At which biaxial strain in the (001) plane does the density of Cs2RbAsBr6 (Fm-3m) come to 3.481 g/cm³, within 0.005 g/cm³? Calculations with PET-OMat-S in UPET are used to answer this. Runs can be performed at 0, +0.5, +1 and +1.5 %, and at no other setting.

The search starts at 0 %, with a result of 3.575 g/cm³.

It is known that stretching a crystal usually lowers its density. As the value was too high, the search moved to +1 %, and the result was 3.511 g/cm³.

From a straight line through the two latest runs, the target lies at about +1.47 %. The nearest setting available is +1.5 %. It gives 3.481 g/cm³.

This meets the target within the tolerance. In total, three runs were needed.